Finding the biaxial strain in the (100) plane that gives TaNb2CN2 (C2) a desired density

Here the question is at which biaxial strain in the (100) plane the density of TaNb2CN2 (C2) comes to 10.051 g/cm³ (within 0.020 g/cm³). Calculations with LDA in VASP provide the answer. Runs are available at 0, +1.2, +2.4 and +3.6 % and at no other settings.

At 0 %, the starting point, the result is 10.544 g/cm³. The value so far is too high. Since stretching a crystal usually lowers its density, the next run moved to +2.4 %, which gave 10.215 g/cm³. Following a straight line through the two most recent runs, we expect the target around +3.6 %. At +3.6 %, the nearest available setting, we obtain 10.059 g/cm³. This is within the tolerance of the target value, so the search ends here after three runs.

For reference, every run discussed so far is collected below in the order it was made.

| strain (%) | density (g/cm³) |
|---|---|
| 0 | 10.544 |
| 2.4 | 10.215 |
| 3.6 | 10.059 |